One at a time, 10 crystals that contain zinc are calculated with PBE+U in VASP until one reaches a maximum atomic spin moment of 1.7 μB, within 0.2 μB. The volume per atom of every candidate is known from earlier calculations:

```
candidate  structure  volume per atom (Å³)
ZnCrCdO4      P4_322                 11.96
Li2ZnCoF7       Imma                 11.88
RbZnNiF6        Imma                 15.46
CaMnZnF6       P-31c                 14.06
GdZnAs        P2_1/m                 21.03
MnZnPO5         C2/c                 11.81
Eu2Zn3Sn      Pmc2_1                 24.90
Zn5Ni3O8        P3m1                 12.30
Eu2Zn3Ge      Pmc2_1                 23.02
Zn2Ni2OF6      Fd-3m                 11.36
```

Earlier results for crystals that contain zinc show that a larger volume per atom mostly goes with a larger maximum atomic spin moment. This guides the choice.

The first run, on GdZnAs, yields 7.0 μB. This is too high, so the next candidate has a smaller volume per atom: MnZnPO5, at 11.81 Å³. It gives 3.9 μB. Too high, so the search moves to a smaller volume per atom and takes Zn2Ni2OF6 (11.36 Å³), which yields 1.8 μB. That matches the target of 1.7 μB, so this is the crystal sought. The search ends after three runs.